**Biaxial strain in the (0001) plane as a control on the in-plane stress of GeBiSbTe4 (R3m)**

Calculations with MACE-MPA-0 in MACE 0.3.16 are used to determine the biaxial strain in the (0001) plane at which GeBiSbTe4 (R3m) has an in-plane stress of −0.931 GPa, to within 0.080 GPa. Calculations are available only at the following settings: -2, -1, +1 and +2 %.

A first calculation at −1 % gives a value of −0.441 GPa. The current value is too high, and the physics offers a clear guide here: more stretching needs more tensile stress. Following this, the search turns to −2 %, where the value is −0.881 GPa. That result is close enough to the target, so no further runs are needed. In total the search took two runs.